Finding the biaxial strain in the (001) plane at which Si7Sn5 (Cm) reaches a target density

The task is to find the biaxial strain in the (001) plane at which Si7Sn5 (Cm) has a density of 4.246 g/cm³, to within 0.008 g/cm³. Calculations with GFN1-xTB, performed in tblite, provide the answer. Each run must use one of the following settings: -1, 0, +1 and +2 %.

The first run, at 0 %, gives 4.229 g/cm³. It is known that stretching a crystal usually lowers its density. With the present value too low, the search therefore continues with -1 %, and the result is 4.270 g/cm³. Although the target of 4.246 g/cm³ lies between the results for -1 % and 0 %, which are adjacent among the available settings, neither is close enough. Setting 0 % comes closest, with 4.229 g/cm³. Interpolating linearly, the target would be reached at about -0.4 %.